Which of 12 crystals that contain selenium has a band gap of 0.291 eV, within 0.050 eV? To answer this, I calculated the band gap of one candidate after another with PBE in GPAW. The crystal structures had been relaxed with LDA before these calculations. For all candidates, the mean atomic mass is known beforehand. The values are listed below.

| candidate | structure | mean atomic mass (u) |
|---|---|---|
| Zn4CdTe3Se2 | Cm | 91.47 |
| Zn2InAgSe4 | Pm | 83.67 |
| Cr2CuAgSe4 | Cm | 73.91 |
| Mg5Zn3Te2Se6 | P1 | 65.42 |
| Cs2Cd2Sb2SeS5 | Cm | 81.12 |
| Cd2SnTeSe2 | I4/mmm | 104.85 |
| CdHgSeS | R3m | 106.01 |
| ZrHf2TiSe8 | P-42m | 93.99 |
| Cd2SeS | Pmn2_1 | 83.96 |
| Ta3VSe10 | Pm | 98.82 |
| Zn4TeSe3 | Cm | 78.25 |
| MgPbTeSe | P3m1 | 109.52 |

I picked the next candidate using a trend seen in earlier results for crystals that contain selenium, where those with a higher mean atomic mass mostly have a smaller band gap.

1. The band gap of Zn4TeSe3, the first candidate, is 1.040 eV.
2. To bring the result down, I turned to ZrHf2TiSe8, which has a higher mean atomic mass of 93.99 u. Its result is 0.260 eV.

That is within the tolerance of the target, and I stopped the search at this crystal.